Tuning the in-plane stress of Zn3CdTe2S2 (Cmm2) through the biaxial strain in the (010) plane

To find the biaxial strain in the (010) plane at which Zn3CdTe2S2 (Cmm2) attains an in-plane stress of 1.6 GPa, within 0.2 GPa, we performed a series of r2SCAN calculations with VASP. Since runs are possible only at -2, -1, +1 and +2 %, the answer is restricted to these values.

An initial calculation at +2 % yields 2.0 GPa.

It is known that more stretching needs more tensile stress. As the current result was too high, this pointed to −1 % as the next setting, and the run there gave −1.0 GPa.

As the target is bracketed by −1 % and +2 %, we next calculated at +1 %, which lies between them, and found 1.0 GPa.

Between the neighbouring settings +1 % and +2 % the result passes the target of 1.6 GPa, yet neither setting gives a value within the tolerance, so the search concluded without a match. The nearer result belongs to +2 % (2.0 GPa), and interpolating linearly suggests the target would be met at about +1.6 %.